The task is to find, among 11 crystals of two elements, one with a density of 8.40 g/cm³ within 0.30 g/cm³. The density is calculated with PBEsol+D3(BJ)+ATM in GPAW, candidate by candidate.

Each candidate's mean atomic mass is known beforehand:

```
candidate,mean atomic mass (u)
CuI (zinc blende),95.2
NbRu3 (Cu3Au type),99.0
Al3Cu (Cu3Au type),36.1
PbF2 (fluorite),81.7
NiSi2 (fluorite),38.3
SrO (rock salt),51.8
TiNi (CsCl type),53.3
NiPt3 (Cu3Au type),161.0
KCl (rock salt),37.3
TiAl3 (Cu3Au type),32.2
PtS (P4_2/mmc),113.6
```

Earlier results show that for crystals of two elements the mean atomic mass and the density mostly rise together: a higher mean atomic mass, a higher density. The choice follows this rule.

Run 1, NbRu3: 11.77 g/cm³.

Too high. We move to a lower mean atomic mass and take PbF2 (81.7 u), which gives 8.21 g/cm³.

This is the crystal that was looked for, and the search ends.